**A target density among crystals of space group P-6m2**

Among 13 crystals of space group P-6m2, which one has a density of 5.269 g/cm³? The tolerance is 0.300 g/cm³. Candidates are calculated one after another with PBE in GPAW.

The table below lists the mean atomic mass of each candidate, which is already known.

| candidate | mean atomic mass (u) |
|---|---|
| TaW2N3 | 98 |
| ScZn2Se3F | 62 |
| LaGePb | 140 |
| Ba2Hf2Te3Se3 | 125 |
| Zn3InAs2P | 70 |
| Ni6WMo | 79 |
| Ba2AgAuBi2 | 166 |
| NbWB4 | 53 |
| Ti2NCl | 36 |
| Cd2BiBr | 128 |
| TiVC2 | 31 |
| Co6WMo | 79 |
| Na4BrN | 31 |

Within crystals of space group P-6m2, the mean atomic masses and densities from earlier results mostly rise together. A higher mean atomic mass thus points to a higher density. This guides which candidate is tried next.

First, Cd2BiBr is calculated. The result is 6.984 g/cm³. Too high, so we move to a lower mean atomic mass. The candidate is TaW2N3, at 98 u. The calculation yields 15.542 g/cm³. The result for TaW2N3 runs against the rule. Clearly mean atomic mass is not the only factor. Since the result is above the target, TiVC2 is chosen next for its lower mean atomic mass of 31 u. Its result is 5.308 g/cm³. This matches the target of 5.269 g/cm³ within the tolerance. It is the crystal that was sought.